Which pressure gives the wanted Fermi velocity for BaSi2 (P-3m1)

I looked for the pressure at which BaSi2 (P-3m1) has a Fermi velocity of 5.736 ×10⁵ m/s, within 0.008 ×10⁵ m/s. The runs used revPBE in Elk. The structures were relaxed with PBEsol before these calculations. We can only run it at 0, 1, 2 and 4 GPa.

First I tried 0 GPa. The result was 5.676 ×10⁵ m/s. Since the first setting sits at the edge of the range and fell short, only one direction is open. I ran 1 GPa next. The result is 5.741 ×10⁵ m/s. This lies within the tolerance of the target. The search took two runs.